Our question is simple to state: what thickness of a film with (110) faces brings the mean nearest-neighbour distance of FeRh (CsCl type) to 2.561 Å, to within 0.003 Å? Calculations with PBE in VASP will tell us. Runs are available at 4.3, 8.5, 12.8 and 17 Å and at no other settings.

A first calculation at 4.3 Å yields 2.522 Å. The value from the first run, made at the end of the range, is too low. The remaining settings all lie on one side, so 8.5 Å comes next. It yields 2.561 Å. This lies within the tolerance, so we are done.